We look for the biaxial strain in the (001) plane at which the density of In4BP5 (Cm) reaches 4.661 g/cm³, within 0.010 g/cm³, using PET-OMAD-S in UPET. The available settings are -2, -1, 0, +1 and +2 %, and runs are limited to these.

We start at 0 % and obtain 4.720 g/cm³.

The value so far is too high. Since stretching a crystal usually lowers its density, the next run uses +2 %, which gives 4.608 g/cm³.

Linearly, the last two runs point to about +1.1 %. Running at +1 %, the nearest available, yields 4.663 g/cm³.

That is close enough to the target of 4.661 g/cm³, and the search stops here.